## Locating the strain along [0001] under uniaxial stress at which ZrSiC2 (R3m) reaches a target band gap

The aim is to find the strain along [0001] under uniaxial stress that brings the band gap of ZrSiC2 (R3m) to 1.431 eV, within 0.006 eV. We answer this with mBJ in VASP 6.6.1. The geometries stem from an earlier relaxation at the PBEsol level. The available settings are limited to 0, +0.75, +1.5 and +2.25 %.

Our starting point is 0 %, with a result of 1.503 eV. Because the first run already sits at the end of the available range and its result is too high, the search continues on the one remaining side with +1.5 %, which yields 1.443 eV. Since the previous step falls short, we proceed in the same direction to +2.25 %, which yields 1.413 eV. Between +1.5 % and +2.25 %, two adjacent settings, the result passes the target of 1.431 eV, but neither run lands within the tolerance. We report +1.5 % as the closest, with 1.443 eV. Linear interpolation places the target at about +1.80 %.